Volume per atom of HfS3 (P2_1/m) against biaxial strain in the (001) plane, aiming for a target value

For HfS3 (P2_1/m), at which biaxial strain in the (001) plane does the volume per atom come to 20.2 Å³ within 0.1 Å³? This is settled by LDA calculations in SIESTA. We can run at 0, +1.5, +3 and +4.5 % and at no other settings.

A first calculation at +3 % comes out at 19.8 Å³.

+4.5 % was chosen next because stretching a crystal usually gives it more volume and the last value was too low. It comes out at 20.2 Å³.

That is near enough to 20.2 Å³. Search finished after two runs.